Tuning the minimum direct gap of ZnTe (zinc blende) by means of the biaxial strain in the (001) plane

Target: a minimum direct gap of 1.078 eV for ZnTe (zinc blende), within 0.002 eV. The setting varied is biaxial strain in the (001) plane, and each run is carried out with PBE in FLEUR MaX-R8.1. The workflow supports runs at the following settings only: -0.75, 0, +0.75 and +1.5 %.

At -0.75 %, the initial run yields 1.083 eV. The first run used a setting at the end of the available range, and its result was too high. Only settings on one side therefore remain, and the next to try is 0 %, which gives 1.071 eV. As the neighbouring settings -0.75 % and 0 % bracket 1.078 eV but both miss the tolerance, the search closes without a result. The nearest value is 1.083 eV, obtained at -0.75 %, and a straight line between the two results meets the target at approximately -0.44 %.